**Selection from crystals of space group Pm by shear modulus**

We search 9 crystals of space group Pm for one with a shear modulus of 69.72 GPa to within 2.00 GPa, computing each candidate in turn with LDA in VASP.

The candidates and their mean nearest-neighbour distance, as obtained in earlier calculations, are:

| candidate | mean nearest-neighbour distance (Å) |
|---|---|
| Ba4I5Cl3 | 3.188 |
| AlGaIn2N4 | 1.958 |
| TaSbO5 | 1.913 |
| Al2InBSb4 | 2.484 |
| PdPt3Si4 | 2.413 |
| Si5GeSn2 | 2.414 |
| AlGaIn2SbAs3 | 2.515 |
| Cd4TeSe2S | 2.581 |
| Al2In2SbAs3 | 2.520 |

Prior data on crystals of space group Pm link a larger mean nearest-neighbour distance with a lower shear modulus in most cases. This relation directs the search. The search begins with Cd4TeSe2S. Its calculated shear modulus is 16.31 GPa. Since the value lies below the target, we choose TaSbO5, a crystal with a smaller mean nearest-neighbour distance (1.913 Å). It returns 69.78 GPa. The search concludes with this crystal, which matches the target.